# Setting the mean nearest-neighbour distance of HfTi2NbSi8 (Amm2) by biaxial strain in the (001) plane

The aim is to find the biaxial strain in the (001) plane at which HfTi2NbSi8 (Amm2) has a mean nearest-neighbour distance of 2.60 Å to within 0.01 Å, using PBEsol in SIESTA 5.4.2. We can carry out calculations at 0, +1.5, +3 and +4.5 %, and at no other settings.

Starting at +1.5 %, we obtain 2.54 Å. So far the result is too low, and stretching a crystal usually moves its atoms apart. That points to +3 %, which gives 2.57 Å. The last two points, joined by a straight line, meet the target at about +4.5 %. We used +4.5 %, the nearest setting, which gives 2.60 Å. That is within the tolerance of the target, so the search stops here.